The question is at which biaxial strain in the (11-20) plane the mean nearest-neighbour distance of Al2AsP (R3m) reaches 2.4279 Å, within 0.0009 Å. Calculations with PBE in CP2K 2026.2 answer it. Runs are available only at 0, +0.5, +1 and +1.5 %.

At 0 %, the first run gives 2.4161 Å.

So far the result is too low. Because stretching a crystal usually moves its atoms apart, the search moved to +1 %. That run gave 2.4275 Å.

No further runs are needed. The tolerance is met.